This workflow looks for the pressure that brings the Young's modulus of BN (zinc blende) to 871.8 GPa, allowing a deviation of 2.0 GPa, and answers the question with PBEsol calculations in Quantum ESPRESSO 7.5. Calculations are limited to a fixed set of settings, namely 0, 2, 4, 6 and 8 GPa.

The search begins at 4 GPa, where the calculation gives 892.1 GPa.

Because the result is too high and one run cannot tell which way to go, 6 GPa is tried as a second setting, giving 902.0 GPa.

A straight line through the last two runs reaches the target at about −0.1 GPa. The nearest available setting is 0 GPa, which gives 872.0 GPa.

The value is close enough to the target, and the workflow ends the search at this point.